Take 12 crystals of space group P-4m2. We're looking for a Debye temperature of 439.26 K, to within 10.00 K. We compute one candidate at a time, with r2SCAN in VASP 6.6.1.

We already know the mean nearest-neighbour distance of each candidate from earlier calculations. Here they are.

```
candidate    mean nearest-neighbour distance (Å)
AlBAs2                                    2.2228
Al2GaInP4                                 2.3934
AlInP2                                    2.4246
SiGe3                                     2.4221
In2AsN                                    2.3340
Si7Ge                                     2.3619
In3CuP2Te2                                2.5727
InBAs2                                    2.2842
In3AuSb2Te2                               2.7955
SiGe2Sn                                   2.4883
Y2AlInN4                                  2.1222
GaBAs2                                    2.2175
```

Earlier results for crystals of space group P-4m2 show a pattern. Those with a larger mean nearest-neighbour distance mostly have a lower Debye temperature. We use that to pick the next candidate. For SiGe3, the Debye temperature is 418.43 K. That's our starting point. Below target. Next is Al2GaInP4, whose mean nearest-neighbour distance is smaller, at 2.3934 Å. We get 440.16 K. This crystal fits. The search ends here.